# Matching a target density within crystals that contain tantalum

Question: which of the 8 crystals that contain tantalum reaches a density of 9.215 g/cm³, within 0.300 g/cm³? It is answered by calculating one candidate at a time with PET-MAD-S 1.6 in UPET. The table gives the known mean atomic mass of the candidates:

\begin{tabular}{lrr}
\hline
candidate & structure & mean atomic mass (u) \\
\hline
Ta2N & I4\_1/amd & 125.30 \\
Ta6C2N & P312 & 124.86 \\
Ta2Nb2AsP3 & Cm & 89.44 \\
Ta3NbC2 & C2/m & 109.96 \\
TaNbAsP & Pc & 94.94 \\
TaNbW2 & C2/m & 160.38 \\
TiTaSi2Ge2 & C2 & 71.71 \\
Sc2TaBiO8 & I-4 & 50.65 \\
\hline
\end{tabular}

Earlier results for crystals that contain tantalum show that those with a higher mean atomic mass mostly have a higher density. This guides the choice of the next candidate. Candidate one, TaNbW2, has a density of 15.731 g/cm³. Above the target: a lower mean atomic mass is needed, and Ta2Nb2AsP3, at 89.44 u, gives 9.139 g/cm³. Match found. The search is complete after two runs.